For Fe4Co3Rh (P4/mmm), the biaxial strain in the (001) plane is adjusted until the volume per atom comes to 11.354 Å³, within 0.008 Å³. The volume per atom is calculated with PBEsol in the unnamed code. Runs are available only at -3.6, -2.4, -1.2 and 0 %.

The first run, at 0 %, gives 11.535 Å³. So far the result is too high. Because stretching a crystal usually gives it more volume, the search moved to -1.2 %. That run gave 11.445 Å³. A linear estimate from the last two runs puts the target near -2.4 %. The closest setting is -2.4 %, which gives 11.374 Å³. The result is closer but not yet there. A run further on, at -3.6 %, gives 11.336 Å³. The result for -3.6 % lies on one side of 11.354 Å³, and the result for -2.4 % lies on the other. No setting lies between -3.6 % and -2.4 %. Neither result is close enough. The nearer result belongs to -3.6 % and is 11.336 Å³. A linear estimate for the target setting is about -3.0 %.